From a set of 13 crystals that contain silver, a crystal with an effective hole mass of 1.42 mₑ is sought, with a tolerance of 0.04 mₑ. The effective hole mass is computed for one candidate at a time using PBEsol in SIESTA.

Values of the band gap from earlier calculations are available for each candidate and are shown in the table below.

| candidate | band gap (eV) |
|---|---|
| AgAuI2 (P3m1) | 0.414 |
| KLi4Ag3S4 (P-43m) | 1.047 |
| LaTa2AgO7 (P4/mmm) | 1.792 |
| Rb2TaAgS4 (Fddd) | 2.517 |
| AgAuS (Cmcm) | 0.505 |
| K2AgSbBr6 (Fm-3m) | 0.648 |
| Cs2AgBiCl6 (Fm-3m) | 1.630 |
| GaAgHg2S4 (Pmn2_1) | 0.374 |
| Na5Ag3Se4 (P-43m) | 0.552 |
| CdAg6Cl8 (Fm-3m) | 1.128 |
| Ag2SnCl6 (Fm-3m) | 1.455 |
| GaCd2AgS4 (Pmn2_1) | 1.169 |
| Ag6HgCl8 (Fm-3m) | 1.009 |

In earlier results for crystals that contain silver, those with a larger band gap have mostly shown a larger effective hole mass. The search makes use of this relation when selecting candidates.

For K2AgSbBr6, the first crystal considered, the calculation gives 0.30 mₑ. Being below the target, this result points to a crystal with a larger band gap. Rb2TaAgS4, whose band gap is 2.517 eV, gives 1.41 mₑ. This crystal meets the criterion, and no further candidates need to be examined.